Using UPET with PET-OMat-S, the minimum optical phonon frequency is calculated for one of 13 crystals of space group I-4m2 after another, until one comes within 6.00 cm⁻¹ of 84.13 cm⁻¹.

For each candidate, the bulk modulus is known from earlier calculations:

```json
[
  {"candidate": "CeFeCoP2", "bulk modulus (GPa)": 111},
  {"candidate": "MnFeCo2", "bulk modulus (GPa)": 127},
  {"candidate": "YFeNiSi2", "bulk modulus (GPa)": 141},
  {"candidate": "BaNbMnAs2", "bulk modulus (GPa)": 56},
  {"candidate": "AlGa2Sb3", "bulk modulus (GPa)": 47},
  {"candidate": "Fe2CoNi", "bulk modulus (GPa)": 163},
  {"candidate": "TaMnC", "bulk modulus (GPa)": 100},
  {"candidate": "LaCoAuGe2", "bulk modulus (GPa)": 98},
  {"candidate": "Ge5Sn2Pb3", "bulk modulus (GPa)": 40},
  {"candidate": "MnCoB2", "bulk modulus (GPa)": 280},
  {"candidate": "LaMnCrGe2", "bulk modulus (GPa)": 77},
  {"candidate": "AlGa4As3P2", "bulk modulus (GPa)": 66},
  {"candidate": "CaCoNiSn2", "bulk modulus (GPa)": 66}
]
```

The choice here is guided by earlier results for crystals of space group I-4m2, where a higher bulk modulus has mostly come with a higher minimum optical phonon frequency.

The search starts with TaMnC, which gives 131.89 cm⁻¹. That is too high, so the next candidate has a lower bulk modulus: AlGa2Sb3, with 47 GPa. It gives 56.99 cm⁻¹. Too low. Moving to a higher bulk modulus, the next choice is LaMnCrGe2 (77 GPa), which yields 118.01 cm⁻¹. A linear estimate from the last two results points to a bulk modulus of about 60 GPa. BaNbMnAs2, at 56 GPa, is the nearest of those left, and its result is 81.97 cm⁻¹. The result falls within the tolerance, so this crystal is the answer and no more candidates need checking.